Strain along [010] under uniaxial stress and the volume per atom of NbVW2 (P2/m)

Question: at which strain along [010] under uniaxial stress does the volume per atom of NbVW2 (P2/m) reach 15.96 Å³, within 0.01 Å³? Calculations with PBE in the unnamed code answer it. The set of possible settings is fixed. It consists of -2.4, -1.2, 0, +1.2 and +2.4 %.

The first run is at 0 %. It gives 15.90 Å³. Because stretching a crystal usually gives it more volume and the current value is too low, the next setting to try is +1.2 %. This yields 15.96 Å³. The target was 15.96 Å³. This result is within the tolerance, so the search ends.